## Candidates among films that contain tin for a required electron affinity

For 12 films that contain tin, the electron affinity is computed one by one with LAK using VASP, until a value of 3.4 eV within 0.1 eV is found. Prior to these calculations, all structures were relaxed using r2SCAN. In the following table, the band gap known from earlier calculations is shown for each candidate.

```
candidate,crystal structure,film,band gap (eV)
SnPbTeSe(100),P4/nmm,4.4 Å,1.2
Si2Ge3Sn(010),Imm2,"12.1 Å, H-capped",1.1
Si3Sn(100),C2/m,"9.9 Å, H-capped",1.5
SnPbTe2(110),P4/mmm,9.5 Å,0.4
SrSnTe2(001),–,"13 Å, Sn at the surface",0.9
HfSnS4(110),Imma,10.3 Å,1.6
SnSiO4(010),Cmmm,12.9 Å,2.4
Ge2SnTe2Se(11-20),P3m1,4.2 Å,1.1
Ge2SnO6(001),C2/c,10.6 Å,1.9
HfSnO4(100),Cmmm,13.5 Å,2.1
SnSe(001),rock salt,12.0 Å,1.1
GeSnTeSe(11-20),R3m,8.4 Å,1.0
```

Earlier results for films that contain tin show that a larger band gap mostly goes with a larger electron affinity. This is used to guide the choice of candidates. The first crystal calculated is SnSiO4(010), with an electron affinity of 5.2 eV. The value exceeds the target. Next, SnPbTeSe(100) is chosen for its smaller band gap (1.2 eV), and 3.4 eV is obtained. This is the crystal that was sought, and the search ends after two runs.